# Finding a crystal with a target degree of spin polarisation near the Fermi level among crystals that contain nitrogen

We want to find, among 8 crystals that contain nitrogen, one with a degree of spin polarisation near the Fermi level of 28 % (within 3 %). Each candidate is calculated in turn using RPBE in SIESTA 5.4.2. All structures used here come from an earlier relaxation with PBEsol. Each candidate's mean atomic mass is known beforehand and shown below.

```
candidate  structure  mean atomic mass (u)
ScInCo6N2     P4/mmm                  54.1
Zr2VN       P6_3/mmc                  61.8
MnSnAsN         P3m1                  65.6
Zr2CrN      P6_3/mmc                  62.1
MnSnBiN         P3m1                  99.2
CrN        rock salt                  33.0
HfVN2F2           Pm                  49.2
MnSnPN          P3m1                  54.7
```

In crystals that contain nitrogen, the mean atomic mass and degree of spin polarisation near the Fermi level have tended to move in opposite directions in earlier results: a higher mean atomic mass mostly means a lower degree of spin polarisation near the Fermi level. That guides the search. For the first calculation I took CrN. The result is 71 %. This is too high. Going to a higher mean atomic mass leads to MnSnPN, at 54.7 u, which gives 24 %. A linear estimate based on the last two results points to a mean atomic mass of around 52.9 u. I took ScInCo6N2, whose mean atomic mass of 54.1 u is closest, and got 27 %. That is within tolerance, so this crystal is the answer to the search.